We look for the strain along [111] under uniaxial stress that brings the transverse strain of GePb (zinc blende) to 0.28 %, to within 0.04 %, calculating with PBEsol in GPAW 26.7.0. The settings available for the runs were -1.6, -0.8, +0.8 and +1.6 %, and no others.

Starting with +0.8 %, we get -0.17 %.

The value so far is too low. Since a crystal that is stretched in one direction usually shrinks across it, the next setting should lie on the side that corrects this, so we try -0.8 %, which gives 0.17 %.

From the last two runs, a linear estimate gives about -1.32 %. We take the nearest available setting, -1.6 %, and obtain 0.35 %.

The search ends without a match. The target of 0.28 % falls between the results for the neighbouring settings -1.6 % and -0.8 %, but both miss it by more than the tolerance. Of the two, -1.6 % comes closest with 0.35 %, and a straight line between them meets the target at about -1.29 %.